We want the biaxial strain in the (001) plane at which the mean nearest-neighbour distance of NbCo3 (Cu3Au type) reaches 2.4855 Å, within 0.0040 Å. PBEsol calculations in Quantum ESPRESSO answer this. We can run the calculation only at -3, -2, -1 and 0 %.

We begin with -3 %. This gives 2.4595 Å. Our current result is too low. Because stretching a crystal usually moves its atoms apart, we choose -1 % next. That run gives 2.5102 Å.

The last two runs give a linear estimate of about -2.0 %. We choose -2 %, the closest setting, and find 2.4849 Å. That is close enough to 2.4855 Å, and we stop here after three runs.